Search of crystals that contain silicon for a wanted maximum zone-centre phonon frequency without LO shift

Among 10 crystals that contain silicon, which one reaches a maximum zone-centre phonon frequency without LO shift of 1063.8 cm⁻¹, within 20.0 cm⁻¹? Candidates are calculated one by one with PBEsol in VASP 6.6.1.

Earlier calculations give the mean nearest-neighbour distance of every candidate, listed below.

```
candidate  structure  mean nearest-neighbour distance (Å)
MgSi2      CdI2 type                               2.5232
ZrSi2GeO8      I-4m2                               1.7023
Si5GeN8          I-4                               1.7498
NaSiSn        P4/nmm                               2.8502
Si7PbC8         P3m1                               1.8993
TaSiC2           R3m                               1.9565
Ca2SiGeO6      Fm-3m                               1.9526
SiS2              Cc                               2.1361
ZrSi4C5         P3m1                               1.9138
NiRuSi2       P4/mmm                               2.4539
```

Among crystals that contain silicon, a larger mean nearest-neighbour distance mostly goes with a lower maximum zone-centre phonon frequency without LO shift, at least in earlier results. That is a useful guide here.

Starting with MgSi2, the result is 437.7 cm⁻¹. Since the result is below the target, I picked ZrSi2GeO8, with a smaller mean nearest-neighbour distance of 1.7023 Å, and got 1055.8 cm⁻¹. This crystal matches 1063.8 cm⁻¹ within tolerance, which ends the search.